**Setting the lattice parameter a of TaC (rock salt) by adjustment of the share of Ta replaced by Nb**

At what share of Ta replaced by Nb does the lattice parameter a of TaC (rock salt) come to 4.507 Å, within a tolerance of 0.001 Å? This is settled by calculations at the LAK level in VASP 6.6.1. Calculations are, however, available only at 0, 25, 50, 75 and 100 %, so the answer must be drawn from these settings alone.

At 50 %, the calculation yields 4.502 Å. The value falls short of the target. Since one run alone does not reveal the direction of change, a further calculation is performed at 0 %, yielding 4.493 Å. A linear estimate from the last two points places the target near 78 %, so the next run is at 75 %, the closest setting available. It gives 4.507 Å. This agrees with the target of 4.507 Å to within the tolerance, and the search ends after three runs.